For ZrHfSnS6 (single layer), we seek the biaxial strain in its plane at which the film height comes to 2.84 Å within 0.01 Å, using PBE calculations in GPAW. Calculations are available only at -1.2, 0, +1.2 and +2.4 %, so the answer must be chosen from these settings.

A first calculation at 0 % yields 2.92 Å. With the value above the target and no slope available from one run, a second run is made at +2.4 %, giving 2.84 Å. This meets the target of 2.84 Å within the tolerance, and no further runs are needed.